Aim: find the strain along [0001] under uniaxial stress at which SiO2 (P6_222) has a uniaxial stress of -0.9 GPa, within 0.2 GPa. The runs use r2SCAN in VASP 6.6.1. Runs can only be done at -1.6, -0.8, +0.8 and +1.6 %. Nothing in between is available.

A first calculation at +0.8 % comes out at 0.9 GPa. -0.8 % was chosen next because more stretching needs more tensile stress and the last value was too high. It comes out at -0.8 GPa. This meets the target of -0.9 GPa to within the tolerance, and the search ends.